**Matching a wanted minimum direct gap within crystals that contain chlorine**

Candidates come from a set of 11 crystals that contain chlorine, and HSE06 calculations in Quantum ESPRESSO give the minimum direct gap of each in turn until one reaches 5.3 eV, within 0.1 eV. The crystal structures come from a prior relaxation with PBE+D3(BJ). Below, each candidate appears with its known mean atomic mass.

```
candidate	structure	mean atomic mass (u)
ZrHfCl8	P2	55.3
MgCl2	CdI2 type	31.7
MgCl2	Pmma	31.7
MgCl2	P-4m2	31.7
Ca2H2BrCl	P4mm	32.9
ZrPCl	P3m1	52.5
TiCl4	P2/c	37.9
Na2CuBr2Cl	P3m1	50.8
Li2CuBr2Cl	P3m1	45.4
CdCl2	R-3m	61.1
HfTiCl8	P2	51.0
```

Earlier results for crystals that contain chlorine show that those with a higher mean atomic mass mostly have a smaller minimum direct gap. This guides the choice of the next candidate.

1. For the first candidate, TiCl4, the calculation yields a minimum direct gap of 3.7 eV.
2. Since the value is too low, the next choice is MgCl2 (CdI2 type), with a lower mean atomic mass of 31.7 u. The calculation returns 6.9 eV.
3. We next calculate Ca2H2BrCl, whose mean atomic mass of 32.9 u lies nearest to the estimate of about 34.8 u from a straight line through the last two results. It gives 5.2 eV.

With this result, the crystal matches the target, and the search finishes.